Here the biaxial strain in the (100) plane serves as the setting to be tuned. The goal is a volume per atom of 11.652 Å³ for MgZn2O3 (Cm), within 0.020 Å³, as calculated with rigid-ion Morse in LAMMPS. Only the settings -1.2, 0, +1.2 and +2.4 % are accessible in the calculations.

A first calculation is made at +1.2 %. It yields 11.887 Å³. It is known that stretching a crystal usually gives it more volume. With the current value too high, this fixes the side on which the next setting lies. The run at -1.2 % gave 11.663 Å³. The result meets the target of 11.652 Å³ within the tolerance. No further run is needed, and the search ends after two runs.